The question is which of 16 arsenic-doped crystals has a substitution energy of 0.668 eV, within 0.080 eV. The substitution energy is calculated for one candidate at a time with PET-MAD-S 1.6+D3(BJ) in UPET.

Values of distance to the site's neighbours, known for each candidate from previous calculations, are summarised in the following table.

| candidate | crystal structure | defect | mean distance to neighbours (Å) |
|---|---|---|---|
| W2TeS3 | P3m1 | As-doped, cell of 24 atoms | 2.55 |
| GeSeS | P3m1 | As-doped, cell of 27 atoms | 2.50 |
| WMoSe2S2 | P3m1 | As-doped, cell of 24 atoms | 2.54 |
| Zr3Se4S2 | R3 | As-doped, cell of 36 atoms | 2.63 |
| ZnCdHgTe3 | P1 | As-doped, cell of 36 atoms | 2.48 |
| ZrHfSeS3 | P3m1 | As-doped, cell of 24 atoms | 2.66 |
| Mo4Te3Se5 | P3m1 | As-doped, cell of 36 atoms | 2.53 |
| MoSeS | R3m | As-doped, −3% biaxial strain in the (0001) plane, cell of 36 atoms | 2.53 |
| BiSb3Te6 | R3m | As-doped, cell of 30 atoms | 2.75 |
| W2SeS3 | P3m1 | As-doped, cell of 24 atoms | 2.55 |
| ZrHfS4 | P2/m | As-doped, +2% biaxial strain in the (100) plane, cell of 24 atoms | 2.64 |
| Si5Ge2SnC4 | R3 | As-doped, cell of 24 atoms | 2.34 |
| WMo3S8 | Pmm2 | As-doped, cell of 24 atoms | 2.55 |
| W2Se3S | P3m1 | As-doped, cell of 24 atoms | 2.54 |
| VAg3Te4 | P-43m | As-doped, cell of 32 atoms | 2.48 |
| Mo2TeSe3 | P3m1 | As-doped, −3% biaxial strain in the (0001) plane, cell of 24 atoms | 2.54 |

Earlier results for arsenic-doped crystals show that those with a larger distance to the site's neighbours mostly have a higher substitution energy. This was used to guide the choice of candidates.

1. The first candidate is As-doped ZrHfSeS3, for which 2.173 eV is obtained.
2. The value lies above the target, and a candidate with a smaller distance to the site's neighbours is taken: As-doped VAg3Te4 (2.48 Å), which gives 0.685 eV.

The search ends with As-doped VAg3Te4, where 0.685 eV is found, after two runs in all.